# The density of AlInAs2 (Cm) as a function of share of As replaced by P, and where it hits the target

We look for the share of As replaced by P that brings the density of AlInAs2 (Cm) to 3.917 g/cm³, within 0.050 g/cm³, calculating each setting with PBEsol in VASP. The settings available for the runs are 0, 16.7, 50, 83.3 and 100 %, and no others.

Run one is at 0 %. It gives 4.770 g/cm³.

The value from the first run, made at the extreme setting, is too high. With only one direction left, we take 50 % next. The result is 4.279 g/cm³.

A straight line through the last two runs reaches the target at about 87 %. The nearest available setting is 83.3 %, which gives 3.912 g/cm³.

That result is close enough to the target of 3.917 g/cm³, and we stop after three runs.